A crystal of the required band gap among crystals that contain selenium

The target was a band gap of 1.4 eV, with a tolerance of 0.1 eV, and the candidates were 11 crystals that contain selenium. Each run used AM05 in VASP and covered a single candidate.

Earlier calculations had given the formation energy for every candidate. These values are collected in the following table.

| candidate | structure | formation energy (eV/atom) |
|---|---|---|
| Hg5Se2S3 | I-4m2 | -0.171 |
| LiAlSe2 | I-42d | -1.039 |
| Lu2MgSe4 | spinel | -1.647 |
| Zn4Te2SeS | C2 | -0.519 |
| Cd4TeSe3 | Pmm2 | -0.533 |
| InTlSeS | R3m | -0.473 |
| Mg2AlCuSe4 | I-42m | -0.871 |
| Sc2Sn2Se5 | Cm | -1.058 |
| Ba2MgWSe6 | Fm-3m | -1.001 |
| Sn2Bi2Se5 | Cm | -0.376 |
| Ge2SeS | P4/mmm | -0.183 |

For crystals that contain selenium, earlier results indicated that a higher formation energy mostly went with a smaller band gap. We used this to choose among the candidates.

A first run was made for Sn2Bi2Se5, giving 0.0 eV. The value lay below the target, so the search moved to a lower formation energy. For LiAlSe2, with -1.039 eV/atom, the calculation gave 3.1 eV. The linear estimate from the last two runs was a formation energy of about -0.675 eV/atom. Among the crystals left, Cd4TeSe3, at -0.533 eV/atom, was nearest, and its calculation gave 0.4 eV. Treating the last two results as lying on a straight line suggested a formation energy of about -0.720 eV/atom, so Mg2AlCuSe4, with -0.871 eV/atom, was calculated next, yielding 1.4 eV. The result was within the tolerance of the target, which identified this crystal as the one sought.